Searching crystals that contain gallium for a wanted band gap

Suppose we need a band gap of 0.24 eV, within 0.03 eV, and have 8 crystals that contain gallium to choose from. Using LDA in PySCF, we calculate the band gap of one candidate after another. The structures themselves were relaxed with PBE+D3(BJ), not with the method used for the values. This table lists the known mean atomic mass of each candidate.

| candidate | structure | mean atomic mass (u) |
|---|---|---|
| Ga8Te2Se5S | P3m1 | 77 |
| Ga3InS4 | P3m1 | 57 |
| Ga4TeSe3 | P3m1 | 80 |
| Ga2SeS | P3m1 | 63 |
| Ga2SeS | P-6m2 | 63 |
| Ga3InTe4 | P3m1 | 104 |
| YGaSe3 | P3m1 | 79 |
| Ga3InSe4 | P3m1 | 80 |

Earlier results show a rule for crystals that contain gallium: if the mean atomic mass is higher, the band gap is mostly smaller. The choice follows this rule. First comes Ga3InTe4: 0.00 eV. Since the value is too low, the next candidate has a lower mean atomic mass: Ga4TeSe3 with 80 u, giving 0.27 eV. This is the crystal we were looking for.